## Finding the pressure at which BaCaHf2O6 (P4/mmm) has a given minimum direct gap

Find the pressure for which the minimum direct gap of BaCaHf2O6 (P4/mmm) equals 3.814 eV, within 0.005 eV. The calculations use PBE and run in the unnamed code. Calculations are available only at 0, 3, 6 and 9 GPa.

Start with 0 GPa. The calculation returns 3.718 eV. Since the first run sits at the end of the range and gives a value that is too low, only one direction is open. We try 3 GPa. This gives 3.754 eV.

Fit a straight line to the last two points. The target falls at about 8.0 GPa. So the next run is at 9 GPa. It gives 3.815 eV. The result lies within the tolerance. We are done after three runs.